**CuScO2 (P-6m2): finding the pressure that gives a chosen lattice parameter a**

The aim here is to find the pressure that gives CuScO2 (P-6m2) a lattice parameter a of 3.614 Å, within 0.004 Å. I ran the calculations with PBE in SIESTA. The settings are limited to 0, 2.5, 5 and 7.5 GPa, so any run has to use one of them.

My first run was at 5 GPa. It gave 3.622 Å.

The value so far is too high. Since pressure usually shortens the lattice parameters, I moved to 7.5 GPa, which gave 3.600 Å.

No setting met the tolerance. The target of 3.614 Å lies between the results for 5 GPa and 7.5 GPa, which are neighbouring settings, but neither result is close enough. The closer of the two is 5 GPa, at 3.622 Å. A straight line between the two results reaches the target at about 5.9 GPa.